**Which strain along [001] under uniaxial stress gives AlWMo2 (Ama2) the uniaxial stress I want**

The question here is which strain along [001] under uniaxial stress gives AlWMo2 (Ama2) a uniaxial stress of 6.7 GPa, within 0.7 GPa. I calculated it with MACE-MPA-0 in MACE 0.3.16. Runs are possible at -2.4, -1.2, +1.2 and +2.4 % and at no other settings.

At +1.2 % the result is 3.3 GPa.

The result so far is too low. Since more stretching needs more tensile stress, I moved to +2.4 %, which gives 6.3 GPa.

That is close enough to 6.7 GPa, so I ended the search here.